Our aim was to tune the share of Zn replaced by Mg until the mean nearest-neighbour distance of ZnO (zinc blende) came within 0.0020 Å of 1.9675 Å. All runs were done in SIESTA 5.4.2 with PBEsol. Our choice was restricted to the settings we could actually run, which were 0, 25, 50, 75 and 100 %.

The first run, at 100 %, gives 1.9973 Å. The value from the first run, at the extreme setting, was too high. With only one direction left to go, we moved on to 50 %. This run gave 1.9812 Å. From a straight line through the last two runs we expect the target at about 7 %. The nearest setting is 0 %, giving 1.9669 Å. That is within the tolerance, so the search stops here.

The table below lists all the runs described above, in the order in which they were made.

| share replaced (%) | mean nearest-neighbour distance (Å) |
|---|---|
| 100 | 1.9973 |
| 50 | 1.9812 |
| 0 | 1.9669 |